We search for the pressure that brings the lattice parameter c of Ta2O5 (C2/c) to 5.482 Å, allowing 0.006 Å, using PET-OMAD-S in UPET. We can run the calculation at 0, 3, 6 and 9 GPa, but not at any other setting.

The search begins at 0 GPa, which gives 5.519 Å. So far the result is too high. It is known that pressure usually shortens the lattice parameters. This points to 6 GPa as the next setting, which yields 5.443 Å.

Drawing a straight line through the last two points gives about 2.9 GPa. The nearest setting we can use, 3 GPa, yields 5.480 Å. This meets the target: at 3 GPa the value is 5.480 Å, after three runs.